## AlBPN (P3m1): choosing the biaxial strain in the (0001) plane to reach a given mean nearest-neighbour distance

This section determines the biaxial strain in the (0001) plane at which AlBPN (P3m1) has a mean nearest-neighbour distance of 1.761 Å, to within 0.002 Å, using PBE calculations in VASP. I could run the calculations only at the following settings: -2, -1, 0, +1 and +2 %.

My first calculation was made at 0 % and gave 1.777 Å. The last result was too high, and because stretching a crystal usually moves its atoms apart, the following run used -2 %. It returned 1.761 Å. This falls within the tolerance, and the search was complete.